For Zn2SiSnO6 (R3), the share of Zn replaced by Mg is sought at which the volume per atom comes to 10.324 Å³, within 0.010 Å³. Each run is a calculation with MACE-MPA-0+D3(BJ) in MACE 0.3.16. The set of settings at which calculations were possible is limited to 0, 25, 50, 75 and 100 %.

The search begins at 50 %, where the value obtained is 10.282 Å³. This value is too low. Since a single run does not indicate in which direction to proceed, a second calculation is made at 25 %, which yields 10.330 Å³. The result is therefore within the tolerance, and the search concludes. The runs, when interpolated, suggest that the value would equal 10.324 Å³ exactly at about 28.1 %.